Question: which of 13 crystals of four elements has a band gap of 2.3 eV, within 0.1 eV? The band gap is calculated with HSE06+D3(BJ) in VASP, one candidate at a time. Before these calculations, the structures were relaxed with PBE+D3(BJ).

The mean atomic mass is known for all of them. It is listed below.

| candidate | structure | mean atomic mass (u) |
|---|---|---|
| GaInSeS | Pm | 73.89 |
| Li2AlGaI8 | I-42m | 93.82 |
| Bi2Sb2Te3Se3 | Cm | 128.12 |
| BiSbTe2Se | P2_1/m | 132.98 |
| Bi2As2Te3Se3 | Cm | 118.75 |
| GaIn3TeSe3 | P3m1 | 97.34 |
| K4SrSe2F2 | P4/mmm | 48.88 |
| Na4SrSe2F2 | P4/mmm | 41.72 |
| Ga3InTeSe3 | P3m1 | 86.06 |
| SrLi4Se2F2 | P4/mmm | 34.59 |
| Bi2TeSeS | R3m | 131.32 |
| In4TeSe2S | Cm | 97.11 |
| InBSbN | P-6m2 | 65.35 |

Earlier results for crystals of four elements show a trend. Those with a higher mean atomic mass mostly have a smaller band gap. This guides the choice. Start with GaInSeS. Result: 1.6 eV. The value falls short. The choice moves to a lower mean atomic mass: K4SrSe2F2, at 48.88 u. It gives 2.1 eV. A straight line through the last two results puts the target at a mean atomic mass of about 38.88 u. Of the candidates left, Na4SrSe2F2 comes nearest, at 41.72 u. It gives 2.3 eV. That is close enough to 2.3 eV. This crystal is the answer.